**Matching a wanted degree of spin polarisation near the Fermi level within a set of crystals that contain germanium**

We search 8 crystals that contain germanium for a degree of spin polarisation near the Fermi level of 31.5 %, within 3.0 %, running r2SCAN in GPAW for one candidate at a time.

Earlier calculations give the following values of volume per atom for the candidates:

| candidate | volume per atom (Å³) |
|---|---|
| CrCo2Ge (Heusler) | 11.5 |
| MnCo2Ge (Heusler) | 11.6 |
| Mn2AlCo4Ge (P4/mmm) | 11.5 |
| ZnCo2Ge (Heusler) | 11.5 |
| CoCu2GeTe4 (I-42m) | 26.4 |
| MnPtGe (P4_2/mmc) | 17.9 |
| Co2ReGe (Heusler) | 12.7 |
| CdCo2Ge (Heusler) | 13.3 |

Earlier results for crystals that contain germanium point to a trend. A larger volume per atom mostly comes with a lower degree of spin polarisation near the Fermi level, so we pick candidates accordingly.

The first candidate is CrCo2Ge, with a degree of spin polarisation near the Fermi level of 95.6 %. The value is above the target. A larger volume per atom is therefore sought, and CoCu2GeTe4 (26.4 Å³) is calculated next, giving 15.4 %. Because the result is too low, MnPtGe is calculated next. Its volume per atom of 17.9 Å³ is smaller, and it yields 4.2 %. With MnPtGe, the value moved the wrong way despite the guide, which shows that the volume per atom does not decide everything. We carry on. Because the result is too low, CdCo2Ge is calculated next. Its volume per atom of 13.3 Å³ is smaller, and it yields 32.6 %. This is the crystal we were looking for, so the search ends here.